Task: find the pressure at which the lattice parameter a of NaLaHf2O6 (P4/mmm) reached 4.0471 Å, within 0.0050 Å. Calculations were run with PBE in Quantum ESPRESSO 7.5. The runs were limited to 0, 3, 6 and 9 GPa. No other settings were possible.

The series began at 0 GPa, with a result of 4.0858 Å.

So far the result was too high. It is known that pressure usually shortens the lattice parameters. On that basis 3 GPa was chosen next. It gave 4.0600 Å.

Right direction, too short a step. Continued to 9 GPa: 4.0137 Å.

Fitting a straight line to the last two runs gave about 4.7 GPa. The closest setting on hand, 6 GPa, was run next and gave 4.0361 Å.

No setting met the target of 4.0471 Å. The neighbouring settings 3 GPa and 6 GPa bracketed it, but neither result was within the tolerance. The closest was 6 GPa, with 4.0361 Å. A straight line between the two results reached the target at about 4.6 GPa.